Which of 12 crystals that contain gallium has a minimum optical phonon frequency of 163.14 cm⁻¹, within 2.00 cm⁻¹? To answer this, we calculate the minimum optical phonon frequency of one candidate after another with PET-OMat-S+D3(BJ) in UPET 0.3.1. The bulk modulus of each candidate is known from earlier calculations and is listed in the following table.

```
candidate    structure  bulk modulus (GPa)
Ga8Te2Se3S3       P3m1               30.29
Al3Ga3AsP5        P3m1               81.82
Al2GaP2N          P3m1              100.78
Ga5InSb6          P3m1               48.38
GaInSeS          P-6m2               29.67
Al2Ga2BP5          R3m               95.11
ZnGa4CdSe8          C2               40.15
Al4GaAs5          Imm2               71.90
AlGa2SbAs2       I-4m2               62.12
GaIn2As2P        I-4m2               61.29
YGaN2            P-4m2              131.22
GaIn5Se5S           Cm               28.47
```

The choice is guided by a tendency seen in earlier results for crystals that contain gallium: a higher bulk modulus mostly goes with a higher minimum optical phonon frequency. We begin with Al2GaP2N, for which the calculation gives 78.91 cm⁻¹. Too low a value calls for a higher bulk modulus. The next candidate is YGaN2, at 131.22 GPa, and it yields 162.66 cm⁻¹. The result matches the target of 163.14 cm⁻¹ within the tolerance, so this is the crystal we were looking for.